We search 8 crystals of space group Amm2 for one with an effective electron mass of 0.50 mₑ, within 0.04 mₑ. One candidate at a time is calculated with rev-vdW-DF2 in CP2K 2026.2.

Before choosing, we collect what is already known. Earlier calculations provide the band gap for each candidate:

| candidate | band gap (eV) |
|---|---|
| HgAsI2N | 1.108 |
| Pb2SeS | 0.772 |
| Al2In2SbP3 | 0.424 |
| ScInN2 | 0.806 |
| HgSbI2N | 1.269 |
| Zr3SnO8 | 2.746 |
| Zr3HfO8 | 4.087 |
| Li5PS4Cl2 | 2.525 |

For crystals of space group Amm2, earlier results give a useful rule: when the band gap is larger, the effective electron mass is mostly larger too. The choice below follows this rule. The first candidate is Pb2SeS. Its effective electron mass comes out as 0.15 mₑ. To raise the result, we choose a larger band gap. The candidate HgSbI2N (1.269 eV) gives 1.08 mₑ. From the last two results, a straight line points to a band gap near 0.959 eV. HgAsI2N is nearest among those left, with 1.108 eV, and gives 0.84 mₑ. Too high. Following the rule of thumb, we pick ScInN2, with a smaller band gap of 0.806 eV. The result is 0.38 mₑ. The search stops after four runs without a result. According to the results so far and the guiding rule, the band gap of the wanted crystal should lie between 0.806 eV and 1.108 eV. No candidate left untried lies within this interval. The closest value came from ScInN2: 0.38 mₑ.